The task is to find, among 12 crystals of two elements, one whose maximum lasting d-shell moment equals 1.66 μB within 0.08 μB. Each candidate is calculated in turn with w2dynamics 1.1.5 on the bands of Quantum ESPRESSO 7.5 at the PBEsol+DMFT level. The geometries used here had been relaxed with PBEsol. The DMFT results are for the paramagnetic state at 600 K. The maximum instantaneous d-shell moment of each candidate is known from earlier calculations and is listed in the following table.

| candidate | max. instantaneous moment of a d shell (μB) |
|---|---|
| Al3Ni4 (I4/mmm) | 0.962 |
| CoPt3 (Cu3Au type) | 1.944 |
| Fe3Co5 (I4/mmm) | 2.299 |
| MoN (rock salt) | 1.711 |
| Mn3Ga4 (Immm) | 3.261 |
| TiGa12 (Im-3) | 1.665 |
| HfMo2 (cubic Laves) | 1.759 |
| CoSn (P6/mmm) | 1.376 |
| FeNi (P4/mmm) | 2.498 |
| CoW (Pmma) | 1.465 |
| CoPd5 (C2/m) | 2.022 |
| Nb2Se5 (C2/m) | 1.675 |

For crystals of two elements, a larger maximum lasting d-shell moment has mostly been found together with a larger maximum instantaneous d-shell moment in earlier results, and candidates are chosen on this basis.

The first candidate is HfMo2, and its maximum lasting d-shell moment comes out as 0.00 μB. The value falls short of the target. Next, FeNi is chosen for its larger maximum instantaneous d-shell moment (2.498 μB), and 2.08 μB is obtained. By a straight line through the last two points, the target lies near a maximum instantaneous d-shell moment of 2.349 μB. Fe3Co5, with 2.299 μB, comes closest and gives 1.63 μB. This crystal is accordingly taken as the one that was looked for, and no further crystals are examined.